### Search over the biaxial strain in the (0001) plane for a desired volume per atom of AlInO3 (P6_3/mmc)

The target is a volume per atom of 11.362 Å³ for AlInO3 (P6_3/mmc), to within 0.030 Å³. Runs with MACE-MPA-0 in MACE at different values of the biaxial strain in the (0001) plane are used to locate it. The available settings for this search are -2, -1, 0, +1 and +2 %, so the answer has to be taken from these alone.

At 0 %, the starting point, the result is 11.228 Å³.

Because stretching a crystal usually gives it more volume, a result that is too low tells us which side of the range to try next. We therefore choose +1 % and obtain 11.360 Å³.

The result is close enough to the target of 11.362 Å³, and the search stops after two runs.